### How the pressure sets the lattice parameter a of Ti2CN (P4/mmm)

Using VASP 6.6.1 with PBEsol, we search for the pressure at which the lattice parameter a of Ti2CN (P4/mmm) equals 2.996 Å to within 0.001 Å. For this question, results are available only for 0, 2, 4, 6 and 8 GPa.

We begin at 0 GPa, which gives 3.003 Å. The result is too high. Physics helps with the next choice here: pressure usually shortens the lattice parameters. Following this, we move to 4 GPa, which gives 2.989 Å. Fitting a straight line to the last two points, we expect the target at roughly 2.0 GPa. The closest available choice, 2 GPa, yields 2.996 Å. With this, the target of 2.996 Å is met within the tolerance, and we stop.